### Finding the pressure at which Al3Ga3WO12 (R3) reaches a set lattice parameter a

For Al3Ga3WO12 (R3), the lattice parameter a depends on the pressure. Runs with LDA in VASP 6.6.1 find the pressure that gives 8.638 Å, within 0.007 Å. The available settings are 0, 3, 6 and 9 GPa. No other setting can be run.

Start at 0 GPa. The run gives 8.696 Å. The value is too high. We know that pressure usually shortens the lattice parameters. So we move to 3 GPa. The result is 8.658 Å.

The last step went the right way, but not far enough. The next run is at 6 GPa. It gives 8.623 Å. The search ends without a match. The target 8.638 Å lies between the results for 3 GPa and 6 GPa. These are neighbouring settings. Both results miss the tolerance. Setting 6 GPa comes closest, at 8.623 Å. Linear interpolation gives about 4.7 GPa.